Screening crystals that contain tin by band gap

Among 16 crystals that contain tin, we look for one with a band gap of 1.59 eV, within 0.07 eV. The band gap is calculated for one candidate at a time with PBEsol in Quantum ESPRESSO 7.5. These calculations start from structures that had already been relaxed, using PBE rather than the method applied here. The mean atomic mass of every candidate is already known and is listed in the table below.

```
candidate,mean atomic mass (u)
ZrRuSnPbO6 (R3m),61.4
ZnSnN2 (R3m),53.0
ZnCdSn2O6 (R3),51.1
NiPdSn2 (P2_1/m),100.6
ZrTiSn2O6 (P4mm),47.3
Si5Ge6Sn (P3m1),57.9
KAgSnF6 (F-43m),42.2
Si10GeSn (Cm),39.3
MgSn2PbO6 (R3),56.5
BaSrMnSnO6 (P3m1),49.5
Si2GeSn3C6 (Cm),46.4
MgGeSn2O6 (R3),43.0
SiSnC2 (P3m1),42.7
MgIr2Sn (Heusler),131.9
Cu6GeSn (Pmm2),71.6
Ge3SnTe2Se2 (Pm),93.7
```

The choice of candidates is guided by what earlier results show for crystals that contain tin: a higher mean atomic mass usually comes with a smaller band gap. For Ge3SnTe2Se2, tried first, the band gap is 0.27 eV. This is too low, so the next candidate should have a lower mean atomic mass: ZrTiSn2O6, with 47.3 u. It gives 1.53 eV. That result lies within the tolerance, which makes this crystal the one being sought. The search ends after two runs.